Using optB88-vdW in SIESTA, we look for the pressure at which KNaTa2O6 (Amm2) reaches a minimum direct gap of 2.365 eV, allowing 0.006 eV either way. The structures used here come from an earlier relaxation with PBEsol. Only a fixed set of settings is available for runs, namely 0, 2.5, 5, 7.5 and 10 GPa.

The first result, at 0 GPa, is 2.305 eV. With the first run at one end of the range and its value too low, the remaining choices all lie on one side. Running 2.5 GPa gives 2.337 eV. The last two runs, joined by a straight line, point to about 4.7 GPa. So we take 5 GPa, the closest available setting, which gives 2.368 eV. That lands within the tolerance, so we are done after three runs.